# Tuning the lattice parameter c of In2O3 (R-3c) by share of In replaced by Al

At what share of In replaced by Al does In2O3 (R-3c) attain a lattice parameter c of 14.561 Å, to within 0.100 Å? Calculations with PBE in VASP are used to answer this. Calculations are available only at the following settings: 0, 25, 50, 75 and 100 %.

The first run, at 50 %, gives 13.516 Å.

As the result falls short of the target and its dependence on the setting is not yet known, a second point is taken at 0 %, which gives 14.768 Å.

The target is bracketed by the runs at 0 % and 50 %. A run at 25 %, between these settings, returns 14.262 Å.

The search ends without a setting that satisfies the tolerance. Between the neighbouring settings 0 % and 25 % the result passes the target of 14.561 Å, but neither is close enough. The best available is 0 %, at 14.768 Å. Linear interpolation places the target at about 10 %.